### Step by step: choosing the pressure for a wanted band gap in NaBr (rock salt)

In this example, the question is at which pressure the band gap of NaBr (rock salt) reaches 5.432 eV, within 0.030 eV. To answer it, we run calculations with r2SCAN in Quantum ESPRESSO. Before these calculations, the crystal structures had been relaxed with PBEsol. Keep in mind that runs can only be done at the following settings: 0, 2, 4 and 6 GPa.

At 0 GPa, the first run comes out at 4.941 eV.

The first run already used a setting at the end of the range, and its value came out too low. That leaves only the settings on one side of it, so the next run uses 2 GPa. It gives 5.207 eV.

A straight line through the last two runs reaches the target at about 3.7 GPa. The nearest available setting is 4 GPa, which gives 5.426 eV.

This meets the target of 5.432 eV: at 4 GPa, the result is 5.426 eV, found after three runs in total.